**Identifying a crystal with a given effective electron mass among crystals of four elements**

Sequential optB86b-vdW calculations in VASP 6.6.1 are used to identify, among 9 crystals of four elements, a crystal with an effective electron mass of 0.434 mₑ within 0.050 mₑ. Structural relaxation was performed with PBEsol before the property calculations. The minimum direct gap of the candidates, known from previous calculations, is listed below.

| candidate | minimum direct gap (eV) |
|---|---|
| AlGaCu2O4 (P-3m1) | 2.24 |
| KLuZnH6 (P3m1) | 1.58 |
| KLuCdH6 (P3m1) | 1.49 |
| BaHfAl2O6 (I-42m) | 3.43 |
| Ba2ZrGeO6 (Amm2) | 2.54 |
| Mg3Cd4Te6Se (Cm) | 1.24 |
| LaScAl2O6 (I-42m) | 3.12 |
| KLaSn2O6 (P4/mmm) | 2.20 |
| LaLuAl2O6 (I-42m) | 3.91 |

Candidates are ordered using a trend found earlier for crystals of four elements, in which a larger minimum direct gap mostly goes with a larger effective electron mass.

The search starts with BaHfAl2O6: 1.691 mₑ.

This is above the target, so the next candidate has a smaller minimum direct gap: Mg3Cd4Te6Se, with a minimum direct gap of 1.24 eV. It gives 0.120 mₑ.

A straight line through the last two results places the target at a minimum direct gap of about 1.68 eV. The closest remaining candidate is KLuZnH6 (1.58 eV), which gives 0.399 mₑ.

This crystal meets the criterion. The search ends after three runs.